So here's the problem: for PbTiO3 (P4mm), what pressure gives a density of 8.424 g/cm³, to within 0.050 g/cm³? We'll work it out with PBEsol calculations in Quantum ESPRESSO. The set of possible runs is limited to 0, 5, 10 and 15 GPa.

So first we try 10 GPa. That gives 8.695 g/cm³. The value so far is too high. We know that pressure raises the density, so the next setting should lie on the side that corrects this. That points to 0 GPa, which gives 7.925 g/cm³. A straight line through the last two results hits the target at roughly 6.5 GPa. The nearest setting to that is 5 GPa, which gives 8.430 g/cm³. So the result falls within the tolerance, and the search is finished after three runs.